Finding the strain along [010] under uniaxial stress that gives NbVO5 (Cc) the volume per atom we want

The question was at which strain along [010] under uniaxial stress the volume per atom of NbVO5 (Cc) reaches 11.30 Å³, within 0.01 Å³. I answered it with r2SCAN calculations in VASP. For the setting itself, the options are limited to 0, +1, +2 and +3 %.

Starting at 0 %, the calculation gave 11.23 Å³.

With the current value too low, and given that stretching a crystal usually gives it more volume, the sensible next step was +1 %. It produced 11.28 Å³.

Right direction, not far enough. Going on to +2 % gave 11.34 Å³.

Neither of the adjacent settings +1 % and +2 % gets within the tolerance, although 11.30 Å³ lies between what they give. The best of them is +1 %, with 11.28 Å³. By linear interpolation the target would be reached at about +1.3 %, which is not one of the available settings.